# Selecting from tin-doped crystals that contain oxygen by change in volume per atom

This example searches 11 tin-doped crystals that contain oxygen for a change in volume per atom of 2.7 %, within 0.1 %. Using MACE 0.3.16 with MACE-MPA-0+D3(BJ), we calculate the candidates one by one.

For each candidate, the distance to the site's neighbours is known from earlier calculations:

```
candidate,crystal structure,defect,mean distance to neighbours (Å)
Na3InP2O8,C2/m,"Sn-doped, cell of 56 atoms",1.945
VCr2AlO6,R3,"Sn-doped, cell of 40 atoms",2.073
Li2NbCo3O8,P6_3mc,"Sn-doped, cell of 28 atoms",2.084
AlGaO3,R32,"Sn-doped, cell of 40 atoms",2.072
ScGaIn2O6,R3,"Sn-doped, cell of 40 atoms",2.093
PbTiO3,P4mm,"Sn-doped, cell of 40 atoms",2.637
AlGaIn2O6,P-6m2,"Sn-doped, cell of 40 atoms",2.040
SbPO4,P2_1/m,"Sn-doped, cell of 24 atoms",1.950
Li2AlGaO4,C222_1,"Sn-doped, cell of 32 atoms",2.002
Al3InO6,R3,"Sn-doped, cell of 40 atoms",2.064
AlGaBi2O6,R3,"Sn-doped, cell of 40 atoms",2.199
```

For tin-doped crystals that contain oxygen, a larger distance to the site's neighbours has mostly gone together with a smaller change in volume per atom in earlier results. We use this to decide which candidate to try. The search starts with Sn-doped SbPO4, which gives 3.6 %. This is too high, so a crystal with a larger distance to the site's neighbours comes next: Sn-doped AlGaIn2O6, with 2.040 Å. It gives 2.7 %. Since the result lies within the tolerance of the target, this is the crystal we were searching for.